The task is to find the biaxial strain in the (0001) plane at which the volume per atom of Zr4HfN5 (R-3m) reaches 11.783 Å³, within 0.030 Å³. We answer this with PET-OMat-S calculations in UPET 0.3.1. The settings we are able to run are -2, -1, 0, +1 and +2 %, and no others.

The first setting is +1 %, which gives 12.174 Å³. It helps to remember that stretching a crystal usually gives it more volume. Our value is too high, so −1 % is the next setting on the right side, and it gives 11.913 Å³. From the last two runs, a linear estimate puts the target at roughly −2.0 %. We run at −2 %, as close as we can get, and obtain 11.780 Å³. This is within the tolerance of the target, so the search stops here.